# Finding the right band gap among crystals of space group Cm that contain nitrogen

We search 15 crystals of space group Cm that contain nitrogen for a band gap of 1.989 eV, within 0.080 eV, calculating one candidate after another with rev-vdW-DF2 as implemented in Quantum ESPRESSO 7.5. Each candidate's formation energy has been calculated before, and the values are gathered here.

```
candidate	formation energy (eV/atom)
AlB5N6	-1.1599
Al3GaB2N6	-0.8934
AlIn3B2N6	-0.2369
InB5P2N4	-0.2137
Sc3AlB2N6	-1.1870
InBN2	-0.1279
AlB5P2N4	-0.4845
ScBN2	-1.2384
GaB2PN2	-0.3841
Al2B3PN4	-0.7849
B6SbN5	-0.7155
AlBPN	-0.4335
Al3InB2N6	-0.7708
GaB5P2N4	-0.3452
AlGa3Sb2N2	-0.0770
```

The choice is guided by earlier results for crystals of space group Cm that contain nitrogen: those whose formation energy is higher mostly have a band gap that is smaller. Starting with InBN2, the calculation gives 0.000 eV. With the result below the target, we try AlB5N6, whose formation energy of −1.1599 eV/atom is lower. Its result is 2.633 eV. A linear estimate from the last two results points to a formation energy near −0.9075 eV/atom. The nearest remaining candidate is Al3GaB2N6, at −0.8934 eV/atom, which yields 1.987 eV. That makes it the crystal the search was after, and it ends after three runs.